We look among 11 crystals of space group R3 for one with a band gap of 0.80 eV, within 0.10 eV. Each candidate is calculated separately with vdW-DF-cx in SIESTA.

The table below lists the volume per atom for each candidate, taken from earlier calculations.

```
candidate   volume per atom (Å³)
Ag3SCl                     21.26
GaIn3S6                    21.59
Ag3SI                      22.98
GaAsP2S6                   22.00
Sc2Br3F3                   22.13
Li2ZrWO6                   10.88
Li2HfWO6                   10.77
Li2TiWO6                   10.14
Mg2GeSnSe6                 24.26
Mg2HfGeSe6                 23.89
Al3GaO6                     9.00
```

For crystals of space group R3, earlier results suggest a simple rule: a larger volume per atom usually means a smaller band gap. We let this rule steer the search.

Our first candidate, Li2TiWO6, gives 2.82 eV. That is too high, so the next candidate has a larger volume per atom: Ag3SCl, with 21.26 Å³. It gives 0.81 eV. So this is the crystal we were looking for.